We look for the crystal among 14 crystals with the rock-salt structure whose maximum zone-centre phonon frequency without LO shift is 230.46 cm⁻¹, within 5.00 cm⁻¹, and calculate the maximum zone-centre phonon frequency without LO shift of one candidate at a time with MACE-MPA-0 in MACE 0.3.16. For each candidate, earlier calculations already provide the mean nearest-neighbour distance. The following table summarises these values.

\begin{tabular}{lr}
\hline
candidate & mean nearest-neighbour distance (Å) \\
\hline
BaSe & 3.335 \\
CuO & 2.113 \\
CaSe & 2.987 \\
MgSe & 2.750 \\
TmN & 2.402 \\
ZrB & 2.460 \\
PbSe & 3.115 \\
SrSe & 3.150 \\
YN & 2.458 \\
TiC & 2.166 \\
ZnO & 2.167 \\
LaAs & 3.102 \\
SmS & 2.835 \\
NaF & 2.370 \\
\hline
\end{tabular}

Earlier results indicate that, within crystals with the rock-salt structure, the maximum zone-centre phonon frequency without LO shift is mostly lower where the mean nearest-neighbour distance is larger. This trend guides the selection. We begin with TiC and obtain 461.00 cm⁻¹. Too high, so we pick a crystal with a larger mean nearest-neighbour distance. The choice is SrSe, at 3.150 Å, which gives 128.32 cm⁻¹. The linear estimate from the two latest results points to a mean nearest-neighbour distance near 2.848 Å. The closest remaining candidate is SmS, at 2.835 Å, which yields 223.38 cm⁻¹. From the last two results, a linear estimate places the target at a mean nearest-neighbour distance of about 2.812 Å. We choose MgSe, whose mean nearest-neighbour distance of 2.750 Å is nearest, and obtain 173.32 cm⁻¹. The result for MgSe runs against the rule of thumb and moves away from the target. Since the mean nearest-neighbour distance is not the whole story, the search carries on. Since the value is too low, the search moves to YN, whose mean nearest-neighbour distance is smaller at 2.458 Å. Its result is 198.04 cm⁻¹. The result falls short of the target. We turn to a crystal with a smaller mean nearest-neighbour distance, TmN with 2.402 Å, and obtain 225.69 cm⁻¹. The search therefore ends with this crystal, after six runs.